### Search for a given minimum optical phonon frequency among crystals of the Cu3Au type

The question addressed here is which of 9 crystals of the Cu3Au type has a minimum optical phonon frequency of 132.82 cm⁻¹, within 4.00 cm⁻¹. The minimum optical phonon frequency is calculated for one candidate at a time with PBEsol in VASP.

The volumes per atom of the candidates are known from previous calculations and are given below.

| candidate | volume per atom (Å³) |
|---|---|
| Ir3Mo | 14.262 |
| CdAg3 | 17.340 |
| Zr3Ag | 20.497 |
| Ti3In | 17.318 |
| LuPd3 | 16.072 |
| NbRu3 | 14.267 |
| Mn3Si | 11.076 |
| LaTl3 | 27.526 |
| SrIn3 | 27.071 |

The choice of candidates rests on earlier findings for crystals of the Cu3Au type, according to which their volumes per atom and minimum optical phonon frequencies mostly vary in opposite directions. Starting with Mn3Si, the calculated minimum optical phonon frequency amounts to 231.99 cm⁻¹. As the result is too high, CdAg3 is chosen next, its volume per atom of 17.340 Å³ being larger. It produces 106.93 cm⁻¹. A linear estimate from the last two results puts the target near a volume per atom of 16.043 Å³. Of the candidates still available, LuPd3, at 16.072 Å³, is closest, and its calculation yields 117.34 cm⁻¹. A linear estimate based on the last two calculations gives a volume per atom of approximately 14.186 Å³. The search continues with Ir3Mo, whose volume per atom of 14.262 Å³ is the nearest available, and obtains 117.92 cm⁻¹. Taken together with the guiding rule, the results place the volume per atom of the desired crystal between 11.076 Å³ and 14.262 Å³, in keeping with the target of 132.82 cm⁻¹. No candidate yet to be examined has a volume per atom in this range, and the search therefore concluded without a result. Of the crystals computed, Ir3Mo came closest, with 117.92 cm⁻¹.